### Target formation energy for Ga8As7P (Cm): scan of share of Ga replaced by Al

Which share of Ga replaced by Al gives Ga8As7P (Cm) a formation energy of -0.4520 eV/atom within 0.0070 eV/atom? Runs with MACE-MPA-0 in MACE answer this. Of all settings, only 0, 25, 62.5, 75 and 100 % can be used for runs.

Starting at 100 %, the result is -0.5028 eV/atom.

Since the first run, at an extreme setting, fell short, the remaining candidates all lie on one side. 75 % gives -0.4657 eV/atom.

A straight line through the last two results points to about 66 %. The nearest setting, 62.5 %, gives -0.4487 eV/atom.

The search is complete after three runs, as this result lies within tolerance.